We search 16 crystals of two elements for one with a density of 2.615 g/cm³, allowing 0.200 g/cm³ either way. Each candidate is calculated on its own, with PET-OMAD-S+D3(BJ) in UPET 0.3.1. The mean atomic mass is already known for every candidate. Here it is:

\begin{tabular}{lrr}
\hline
candidate & structure & mean atomic mass (u) \\
\hline
GaP & zinc blende & 50.35 \\
LiBr & zinc blende & 43.42 \\
SiO2 & I4\_1/amd & 20.03 \\
CdS & rock salt & 72.23 \\
InP & zinc blende & 72.90 \\
TeO3 & C2/m & 43.90 \\
Sn3N4 & P6\_3/m & 58.88 \\
TiO2 & P4\_2/mnm & 26.62 \\
InP & wurtzite & 72.90 \\
MgCl2 & CdI2 type & 31.74 \\
Bi2Te3 & R-3m & 160.15 \\
TiO2 & P3\_221 & 26.62 \\
OsGe & P2\_13 & 131.43 \\
ZrO2 & Pbca & 41.07 \\
ScN & rock salt & 29.48 \\
Mg3P2 & Pn-3m & 26.97 \\
\hline
\end{tabular}

To choose well, we use what earlier results show for crystals of two elements, namely that a higher mean atomic mass mostly comes with a higher density.

We start with TiO2 (P3_221). Its density comes out as 2.287 g/cm³. We are below the target, which points to a higher mean atomic mass. The next candidate is MgCl2, with a mean atomic mass of 31.74 u, and it gives 2.517 g/cm³. We have found our crystal, so the search is finished.